**Identifying a candidate with the required elastic constant C11 among crystals that contain aluminium**

Using UPET with PET-MAD-S 1.6, the elastic constant C11 is calculated for candidates from 14 crystals that contain aluminium, one at a time, until one reaches 166.91 GPa within 7.00 GPa. The formation energy of each candidate is known from earlier calculations and is listed below.

| candidate | structure | formation energy (eV/atom) |
|---|---|---|
| Al4In2As5N | P3m1 | -0.46 |
| Al4Bi3As | P-4m2 | -0.11 |
| AlGaInP3 | I4mm | -0.20 |
| Al3Ga3Cd2 | P-4m2 | 0.14 |
| AlGa3TlP5 | R3m | -0.40 |
| Al2GaIn2N5 | R3m | -0.73 |
| AlAs | wurtzite | -0.61 |
| AlGa5P2N4 | P3m1 | -0.50 |
| Li2AlAg | F-43m | -0.23 |
| AlIn4Sb3P2 | R3m | -0.25 |
| AlIn2As2N | I-4m2 | -0.24 |
| Y3AlP4 | Pm-3m | -1.38 |
| Zr4AlSiN2 | P-6m2 | -1.24 |
| AlGa4Bi5 | I-4 | -0.02 |

In earlier work on crystals that contain aluminium, those with a higher formation energy were mostly found to have a lower elastic constant C11. Candidates are picked with this in mind.

1. Y3AlP4 is taken first, and its elastic constant C11 is 191.89 GPa.
2. Since the result is above the target, Zr4AlSiN2 is chosen next for its higher formation energy of -1.24 eV/atom. Its result is 245.94 GPa.
3. Contrary to expectation, Zr4AlSiN2 takes the value further from the target, which shows that the formation energy does not determine everything. The search goes on. Since the result is above the target, Al2GaIn2N5 is chosen next for its higher formation energy of -0.73 eV/atom. Its result is 302.52 GPa.
4. The rule of thumb fails for Al2GaIn2N5, whose result lies further from the target, so the formation energy cannot be all that matters. The search continues from here. With the value above the target, a candidate with a higher formation energy is needed, and Al3Ga3Cd2 (0.14 eV/atom) gives 94.76 GPa.
5. A straight line through the two most recent results gives an estimated formation energy of -0.16 eV/atom for the target. AlGaInP3, whose formation energy of -0.20 eV/atom is the nearest available, gives 165.57 GPa.

That matches the target of 166.91 GPa to within tolerance, so this crystal is the one sought, found after five runs.